# Adjusting biaxial strain in the (001) plane to reach a chosen mean nearest-neighbour distance in Sr2TiRuO6 (I4/m)

Target: a mean nearest-neighbour distance of 2.1286 Å for Sr2TiRuO6 (I4/m), within 0.0020 Å. To get there, the biaxial strain in the (001) plane is changed and each run is calculated in VASP 6.6.1 with PBE. The available settings are 0, +0.8, +1.6 and +2.4 %, and no others can be run.

At 0 % the result is 2.1107 Å. Stretching a crystal usually moves its atoms apart. With the value too low, that points to +0.8 % as the next setting. Result: 2.1172 Å. On a linear estimate the target lies at about +2.20 %. The closest setting that can be run is +2.4 %: 2.1349 Å. A straight line through the last two runs reaches the target at about +1.83 %. The nearest available setting is +1.6 %, which gives 2.1237 Å. No setting meets the tolerance. The target of 2.1286 Å lies between the results of +1.6 % and +2.4 %, which are neighbours, but neither is close enough. Closest is +1.6 %, at 2.1237 Å. A straight line between the two results reaches the target at about +1.95 %.